The density of Cr3GaN (Pm-3m) is to be brought to 7.012 g/cm³, within 0.010 g/cm³, by adjusting the biaxial strain in the (001) plane. Each setting is calculated with PET-OMat-S using UPET. Calculations are available only at the following settings: -1, 0, +1 and +2 %.

Starting at +2 %, the result is 6.914 g/cm³.

It is known that stretching a crystal usually lowers its density. With the current value too low, the next run therefore uses +1 % and returns 7.010 g/cm³. As this falls within the tolerance, the search is complete.